Target substitution energy: 0.213 eV, within 0.050 eV. Candidates: 10 point defects in crystals that contain silicon. Calculated one by one, PET-OMat-S, UPET 0.3.1.

Below is the change in volume per atom for every candidate, taken from earlier calculations.

| candidate | crystal structure | defect | change in volume (%) |
|---|---|---|---|
| TaSiC2 | P3m1 | V-doped, cell of 36 atoms | -1.2 |
| Si7Ge6Sn | R3m | Al-doped, cell of 42 atoms | 0.5 |
| SiGeSnN4 | Imma | Sb-doped, cell of 28 atoms | 2.5 |
| SrAl2Si2 | P-3m1 | Ga-doped, cell of 30 atoms | 0.1 |
| W2MoSi6 | C222 | Ta-doped, cell of 36 atoms | 0.6 |
| Si5Ge | Pmma | As-doped, cell of 48 atoms | 0.3 |
| MoSiGe | I4mm | Ga-doped, cell of 27 atoms | 0.0 |
| SrAlSi | P-6m2 | Bi-doped, cell of 24 atoms | 3.3 |
| SiGe3 | P3m1 | As-doped, cell of 32 atoms | 0.9 |
| WSiC2 | R3m | V-doped, cell of 28 atoms | -0.7 |

Earlier results on point defects in crystals that contain silicon: change in volume per atom and substitution energy mostly rise together. A larger change in volume per atom usually means a higher substitution energy. This guides which candidate to try.

First calculation, As-doped Si5Ge: 0.280 eV. The value is too high. With a smaller change in volume per atom of 0.1 %, Ga-doped SrAl2Si2 is next and gives 0.192 eV. This is the crystal we were looking for. The search ends.